This search determines the biaxial strain in the (001) plane that brings the band gap of CaSe (rock salt) to 1.708 eV (tolerance 0.008 eV). Each run is a PBEsol calculation in Quantum ESPRESSO. Runs are available only at -3, -2, -1 and 0 %.

The search starts at 0 %, where the value is 1.872 eV. A run at one limit of the range gave a value that is too high. The search can only move inward from there. Next comes −1 %, with a result of 1.821 eV. A straight line through the last two runs reaches the target at about −3.2 %. The nearest available setting, −3 %, gives 1.708 eV. The value falls inside the tolerance, and the search ends here.